Finding the share of Si replaced by Ti that gives SiO2 (P3_221) the formation energy we want

We want to find the share of Si replaced by Ti at which SiO2 (P3_221) has a formation energy of -3.1256 eV/atom, give or take 0.0200 eV/atom. To get there, we run MACE-MPA-0 in MACE. The runs are limited to 0, 33.3, 66.7 and 100 %, with nothing in between.

First try: 0 %, which gives -2.9727 eV/atom. Too high on the first try, and that was at the end of the range, so there is nothing further in that direction. We go to 33.3 %, which comes out at -3.0310 eV/atom. The linear estimate from the last two runs puts the target at about 87 %. At 100 %, the nearest option, we get -3.1757 eV/atom. A straight line through the last two runs hits the target at about 77 %. The nearest setting we can use is 66.7 %, which gives -3.0882 eV/atom. At this point there's nothing left to try: 66.7 % and 100 % are neighbours, -3.1256 eV/atom lies between their results, and both are outside the tolerance. The nearer one is 66.7 %, giving -3.0882 eV/atom. A linear estimate places the target at about 81 %.